### Which of the crystals of space group P-4m2 has the longitudinal speed of sound we want

I used MACE-MPA-0 in MACE to find which of 12 crystals of space group P-4m2 reaches a longitudinal speed of sound of 3.1 km/s. The tolerance was 0.2 km/s, and each run covered one candidate. Here is the mean nearest-neighbour distance of each candidate, taken from earlier calculations.

```
candidate      mean nearest-neighbour distance (Å)
Mg2Co3Pd3C2                                   2.11
GePb2C                                        2.46
AlInSbP                                       2.55
GaInSb2                                       2.74
SiSnC2                                        2.00
Ti2MnAl2FePd2                                 2.61
Ti2MnAl2FeNi2                                 2.52
Al2BiAs                                       2.58
TiSi3C4                                       1.92
Sc2PdPtSb2                                    2.75
AgInTe2                                       2.82
Ti2MnAl2FePt2                                 2.61
```

Earlier results for crystals of space group P-4m2 show that those with a larger mean nearest-neighbour distance mostly have a lower longitudinal speed of sound. I used that to choose among the candidates. I started with Sc2PdPtSb2, which gives 4.5 km/s. Too high, so I picked AgInTe2, whose mean nearest-neighbour distance is larger at 2.82 Å. Its result is 3.0 km/s. AgInTe2 reaches 3.0 km/s, close enough to 3.1 km/s. It took two runs in total.